The 13 crystals of space group R3m considered here are calculated one at a time with mBJ in VASP, until one gives an effective hole mass of 0.569 mₑ within 0.040 mₑ. The calculations start from structures relaxed beforehand with PBE. The band gap of each candidate is known from earlier calculations and is listed below.

| candidate | band gap (eV) |
|---|---|
| Mg2Zn5O7 | 2.88 |
| Li2AlGaGe2 | 0.49 |
| SnPbTeS | 0.67 |
| GeTe | 0.69 |
| Sc2AlGaN4 | 1.69 |
| MgZn2Cd2S5 | 3.02 |
| Be2Cd3S5 | 2.83 |
| LiGaS2 | 2.49 |
| ZrSnPb2O6 | 3.89 |
| GaInP2 | 1.50 |
| Al2AsP | 2.15 |
| Si4GeC5 | 2.78 |
| ScGaAs2 | 1.46 |

For crystals of space group R3m, earlier calculations indicate that the effective hole mass is mostly larger where the band gap is larger. The selection of candidates follows this trend.

The first calculation, for Mg2Zn5O7, yields 1.402 mₑ. The result exceeds the target. The next candidate is therefore SnPbTeS, whose band gap is smaller at 0.67 eV, and it yields 0.153 mₑ. A straight line through the last two results puts the target at a band gap of about 1.41 eV. Of the candidates left, ScGaAs2 comes nearest (1.46 eV), and it gives 0.366 mₑ. The straight line through the two most recent results meets the target at a band gap of about 2.21 eV. Nearest of the rest is Al2AsP, at 2.15 eV, with a result of 0.344 mₑ. Against expectation, the result for Al2AsP is further off, and the band gap alone cannot be relied upon. With the result below the target, Si4GeC5 follows, having a band gap of 2.78 eV, which is larger. Its result is 0.587 mₑ. With the target of 0.569 mₑ met within the tolerance, the search ends here, after five runs, with this crystal.